# Tuning the elastic constant C12 of NbB2 (P6/mmm) through the pressure

We searched for the pressure that gave NbB2 (P6/mmm) an elastic constant C12 of 119 GPa, within 1 GPa. The calculations used PET-OMAD-S in UPET. The answer had to come from runs at 0, 2, 4, 6 and 8 GPa. Those were the only settings allowed.

The search began at 4 GPa, which gave 107 GPa. The value lay below the target. One run could not tell us which way to move. At 0 GPa, we got 99 GPa. The linear estimate from the last two runs was about 10.0 GPa. The nearest setting we could use was 8 GPa. There the value was 119 GPa. The result was close enough to the target of 119 GPa. The search ended after three runs.